### The maximum atomic spin moment of MnCrO4 (Cmmm) as a function of pressure

This search seeks the pressure for which MnCrO4 (Cmmm) has a maximum atomic spin moment of 2.18 μB, with a tolerance of 0.01 μB. Each run is an LDA calculation performed in SIESTA. The calculations were performed on structures that had been relaxed with PBEsol beforehand. Within this study, a crystal can be evaluated at 0, 5, 10 and 15 GPa only.

The search begins at 0 GPa, where the result is 2.22 μB. The initial calculation was made at an extreme setting and produced a value above the target. This leaves only settings on one side, and the search proceeds to 10 GPa, for which the result is 2.14 μB. A linear estimate from the two latest runs gives approximately 5.0 GPa. The nearest available setting is 5 GPa, where the result is 2.18 μB. This value satisfies the tolerance, and the search therefore ends.